Among 12 crystals that contain zinc, I wanted to find one with a band gap of 2.000 eV, allowing 0.100 eV. Rather than calculating all of them, I computed the band gap with revTPSS in VASP for one candidate after another. Before these calculations, I relaxed the structures with a different method, r2SCAN. I list here the mean atomic mass of the candidates, a quantity already available for all of them.

| candidate | structure | mean atomic mass (u) |
|---|---|---|
| Mg2ZnCd3O6 | P2/m | 46 |
| ZnSiCl6 | P3 | 38 |
| Zn2AlIn3O8 | R-3m | 45 |
| Zn3Cd5Se4S4 | Cm | 75 |
| Zn5Te4Se | R3m | 92 |
| Sr3ZnO4 | Cmmm | 49 |
| Mg2ZnO3 | P-3m1 | 27 |
| ZnNiS4 | P2_1/c | 42 |
| MgZn3O4 | R3m | 36 |
| Zn2SiH2O5 | Imm2 | 24 |
| ZnCu | CsCl type | 64 |
| Zn2CdSb2 | P-3m1 | 97 |

To choose among the candidates, I rely on a trend seen in earlier results for crystals that contain zinc: where the mean atomic mass is higher, the band gap is mostly smaller. A first calculation, for Zn3Cd5Se4S4, gives 0.918 eV. Too low. The next choice is therefore Sr3ZnO4, with a lower mean atomic mass of 49 u. Its result is 1.961 eV. I stop here, since this crystal meets the target of 2.000 eV.